We asked at which biaxial strain in the (010) plane the density of LaAgTeS (P2_1/c) reaches 6.50 g/cm³, to within 0.01 g/cm³, and answered this with MACE-MPA-0 calculations in MACE. Only the settings -1.6, -0.8, 0, +0.8 and +1.6 % are accessible in these calculations.

The first run, at 0 %, gives 6.56 g/cm³. Our value is too high. We know that stretching a crystal usually lowers its density, so the next setting to try is +1.6 %, and it yields 6.44 g/cm³.

Fitting a straight line to the last two points gives an estimate of about +0.80 %. The next run is at the nearest available setting, +0.8 %, and gives 6.50 g/cm³. With this, the target of 6.50 g/cm³ is met within the tolerance, and the search is finished after three runs.